## Searching crystals of space group P4/nmm for a specified shear modulus

Among 15 crystals of space group P4/nmm, one with a shear modulus of 26.12 GPa to within 3.00 GPa is sought. Candidates are calculated one after another, using PET-OMat-S in UPET 0.3.1. Values of volume per atom for the candidates, as obtained in earlier calculations, are collected below.

```
candidate   volume per atom (Å³)
HfWO4                       10.8
BaZn2Ga2                    22.9
NaCuSe                      19.2
Nb2NiWMo4                   15.9
NaMgSb                      28.0
TaPt                        17.0
KLiSe                       24.9
NbMo                        16.9
ThInTe                      30.1
TiMnCo4Sn2                  13.8
CuAuSb                      19.1
CsLiCl2                     29.5
PtW                         15.8
Co2Sb                       14.6
YMnC                        15.0
```

Earlier results show that for crystals of space group P4/nmm the shear modulus is mostly lower when the volume per atom is larger. The choice of candidates follows this trend. Starting with PtW, the calculated shear modulus is 85.36 GPa. With the value too high, the next choice is NaMgSb, whose volume per atom of 28.0 Å³ is larger. The calculation gives 14.19 GPa. A linear estimate from the last two results puts the target near a volume per atom of 26.0 Å³. The nearest remaining candidate is KLiSe (24.9 Å³), which yields 15.08 GPa. The result is too low. The next candidate therefore has a smaller volume per atom: BaZn2Ga2, at 22.9 Å³, which gives 25.04 GPa. The result agrees with the target of 26.12 GPa within the tolerance, and this crystal is therefore the one that was sought.